The question to be answered is at which thickness of a film with (010) faces the band gap of ZnCd3Se4 (Cm) reaches 1.84 eV, within 0.04 eV. It is answered by calculations with PBEsol in GPAW 26.7.0. The settings at which a calculation may be performed are restricted to 4.2, 6.3, 8.4 and 10.5 Å.

The search is begun at 4.2 Å, where 2.25 eV is found. At the first setting, which lies at one end of those available, the value is too high. It follows that the next candidate is 6.3 Å. This run gives 1.83 eV. The target of 1.84 eV is thus met within the tolerance, and the search is complete after two runs.